The volume per atom of Pt (fcc) should come to 17.52 Å³, within 0.10 Å³. I search over the share of Pt replaced by Au, with r2SCAN in VASP. I can only run the calculation at 0, 25, 50, 75 and 100 %.

Starting point 0 %. Result: 15.33 Å³. I started at one end of the available settings and the value was too low. Every remaining setting lies on one side. With 50 % the value is 16.39 Å³. Closer, not there yet. I continue to 75 % and get 16.95 Å³. Right direction, but not far enough. I go on to 100 %. It gives 17.59 Å³. This is close enough to 17.52 Å³. The search ends after four runs. An interpolation between runs puts 17.52 Å³ at about 97.3 %.